Using PET-OMAD-S in UPET 0.3.1, I vary the share of Os replaced by Ni until the mean nearest-neighbour distance of AlOs (CsCl type) is 2.5833 Å to within 0.0040 Å. The settings open to me are 0, 25, 50, 75 and 100 %, and nothing else.

Run 1 at 50 %: 2.5437 Å. Too low. With a single point I cannot tell the direction, so I tried 0 % as well and got 2.5914 Å. Target bracketed by 0 % and 50 %. Next run at 25 %, in between: 2.5700 Å. Neither 0 % nor 25 % gets within tolerance of the target, although 2.5833 Å lies between their results and they are adjacent settings. I note 0 % as the closest, with 2.5914 Å. A straight line through both results crosses 2.5833 Å at about 9 %.